Which of the 9 films with (110) faces that contain arsenic has a band gap of 0.720 eV, within 0.040 eV, is found by calculating candidates in turn with r2SCAN in the unnamed code. For each candidate, the mean nearest-neighbour distance is already available from previous calculations:

```
candidate         crystal structure                     film  mean nearest-neighbour distance (Å)
Sc6As2S(110)                   C2/m                   14.1 Å                               2.6227
PdAsSe(110)                       –   9 Å, Se at the surface                               2.4088
In2SbAs(110)                  I-42d                    6.7 Å                               2.6824
InAs(110)                 rock salt                    8.0 Å                               2.7116
Be5Sn5As4P6(110)                  –  10 Å, As at the surface                               2.2524
Cd2Ge2As3P(110)                   –    8 Å, P at the surface                               2.4170
Pd4As4TeSe3(110)                  –   9 Å, Te at the surface                               2.4604
BeSnAs2(110)                  I-42d                    7.9 Å                               2.3273
Mg2As2O7(110)                  C2/m                   10.4 Å                               1.7422
```

The choice is guided by earlier results for films with (110) faces that contain arsenic: in these, a larger mean nearest-neighbour distance mostly comes with a smaller band gap. The search begins with In2SbAs(110), which gives 0.543 eV. Since the value is below the target, we move to a smaller mean nearest-neighbour distance and take Pd4As4TeSe3(110), whose mean nearest-neighbour distance is 2.4604 Å. The result is 0.000 eV. Pd4As4TeSe3(110) breaks the rule of thumb: its result is further from the target. Other factors than the mean nearest-neighbour distance matter here. The search continues. To raise the result, BeSnAs2(110) is taken next, with a smaller mean nearest-neighbour distance of 2.3273 Å. It gives 0.716 eV. This crystal meets the target 0.720 eV within the tolerance, so it is the one sought. The search ends after three runs.